Calculations with HSE06 in VASP 6.6.1 were used to determine the pressure at which SrSnO3 (I4/mcm) attains a minimum direct gap of 4.02 eV, within 0.02 eV. Only the settings 0, 1.5, 3 and 6 GPa are accessible in the present set of runs.

The first run, at 1.5 GPa, gives 3.68 eV.

To establish a direction after this too-low value, we calculated at 0 GPa, obtaining 3.56 eV.

Linear estimation from the last two results places the target near 5.7 GPa, so we ran 6 GPa, which yields 4.02 eV.

Since this result is within the tolerance, no further runs were needed. In total, the search took three runs.